The mean nearest-neighbour distance of Sr2RuSnO6 (I4/m) should come to 2.143 Å, within 0.001 Å. The question is which strain along [001] under uniaxial stress achieves this. Runs with SevenNet-0 in SevenNet are used to find out. Settings are fixed in advance. They are -1.6, -0.8, 0, +0.8 and +1.6 %, and runs are possible at these only.

The first run is at 0 %. It gives 2.146 Å.
The value so far is too high. It is known that stretching a crystal usually moves its atoms apart. The next setting is therefore -1.6 %. It gives 2.137 Å.
A straight line through the last two runs reaches the target at about -0.53 %. The nearest available setting is -0.8 %. It gives 2.143 Å.
This is within the tolerance. The search ends.